Target: a density of 7.67 g/cm³ ± 0.30 g/cm³ for ScNi (CsCl type). Setting varied: share of Ni replaced by Pt. Method: PBEsol in Quantum ESPRESSO. Runs are available only at 0, 33.3, 66.7 and 100 %.

At 0 %, the starting point, the result is 5.67 g/cm³.

The starting run, at the edge of the range, returned a value below the target. This leaves settings on a single side. The run with 33.3 % follows and yields 7.77 g/cm³. This meets the target of 7.67 g/cm³ within the allowed deviation. No further runs are needed.